### Selecting a crystal by maximum zone-centre phonon frequency without LO shift from crystals of three elements

To find which of 9 crystals of three elements has a maximum zone-centre phonon frequency without LO shift of 290.9 cm⁻¹ within 20.0 cm⁻¹, I calculated the candidates one by one using VASP at the optPBE-vdW level. For each candidate, the volume per atom was already available from earlier calculations. These values are as follows.

| candidate | structure | volume per atom (Å³) |
|---|---|---|
| Mg2TaN3 | C2/m | 10.61 |
| CsBaBr3 | Pnma | 41.87 |
| Pb3Te2Se | P-3m1 | 34.02 |
| SnPb3O6 | R3 | 17.17 |
| AlAuTe2 | I-42d | 31.25 |
| HfNbN2 | P6_3/mmc | 11.32 |
| Ga2TeSe2 | R3m | 24.99 |
| SiSbTe3 | R-3 | 34.11 |
| InAuPd2 | P4/mmm | 17.34 |

Among crystals of three elements, a larger volume per atom has mostly gone with a lower maximum zone-centre phonon frequency without LO shift in earlier results. This guided the choice of candidates.

A first calculation for Mg2TaN3 gave 698.9 cm⁻¹. To bring the value down, I chose AlAuTe2, whose volume per atom is larger at 31.25 Å³. Its result was 294.2 cm⁻¹. Its value matches the target of 290.9 cm⁻¹ within the tolerance, so this is the crystal I was looking for.